**Screening crystals of space group R-3 that contain sulfur for a given formation energy**

Among 10 crystals of space group R-3 that contain sulfur, we look for one with a formation energy of -0.429 eV/atom, within 0.040 eV/atom. Each candidate is calculated in turn with PET-OMat-S in UPET. The candidates and their volumes per atom, as found in earlier calculations, are these:

| candidate | volume per atom (Å³) |
|---|---|
| Ba2TaBiS6 | 26.69 |
| Li2BiSbS6 | 22.63 |
| Ba2TaSbS6 | 25.85 |
| LiMo6S8 | 18.38 |
| Ba2TaPS6 | 23.15 |
| Li2VBiS6 | 20.14 |
| Ba2TaAsS6 | 24.23 |
| CdCoC2S6 | 17.29 |
| FeNi3S8 | 14.34 |
| AgMo6S8 | 18.51 |

Earlier results for crystals of space group R-3 that contain sulfur show that those with a larger volume per atom mostly have a lower formation energy. This guides the choice among the candidates.

We begin with Ba2TaPS6. Its formation energy comes out as -1.092 eV/atom. To raise the result, we choose CdCoC2S6, whose volume per atom of 17.29 Å³ is smaller. The calculation gives 0.095 eV/atom. The last two results, joined by a straight line, reach the target at a volume per atom of about 19.88 Å³. Next comes Li2VBiS6, the closest left at 20.14 Å³, which gives -0.454 eV/atom. This crystal is therefore the one sought, and the search ends after three runs.